Finding the biaxial strain in the (010) plane that gives BaSrRu2O6 (Imm2) a chosen density

We want the density of BaSrRu2O6 (Imm2) to come to 6.765 g/cm³, give or take 0.008 g/cm³, by changing the biaxial strain in the (010) plane. Each run is a calculation with PBE in VASP 6.6.1. Only the following settings are available for runs: -1, -0.5, 0, +0.5 and +1 %.

We begin at +0.5 % and obtain 6.683 g/cm³. Our current result is too low. We know that stretching a crystal usually lowers its density, and this tells us to move to 0 %. There the value is 6.726 g/cm³.

Drawing a straight line through the last two results, we expect the target near -0.45 %. We run at -0.5 %, the closest setting available, and obtain 6.768 g/cm³. The value falls within the tolerance, so no further runs are needed. In all, the search took three runs.

The following table gathers each run mentioned above, arranged in the order in which it was made.

```
strain (%)	density (g/cm³)
0.5	6.683
0	6.726
-0.5	6.768
```